At which strain along [100] under uniaxial stress does the density of AlIn3As4 (Cm) come to 4.956 g/cm³, within 0.005 g/cm³? I settle this with PBE calculations in VASP. I can run the calculations only at the following settings: -2, -1, 0, +1 and +2 %.

At 0 %, the first calculation yields 4.982 g/cm³.

So far the value is too high. It is known that stretching a crystal usually lowers its density. I therefore choose +2 % as the next setting and obtain 4.927 g/cm³.

A straight line through the last two runs reaches the target at about +0.9 %. The nearest available setting is +1 %, which gives 4.955 g/cm³.

The result lies within the tolerance. I end the search after three runs.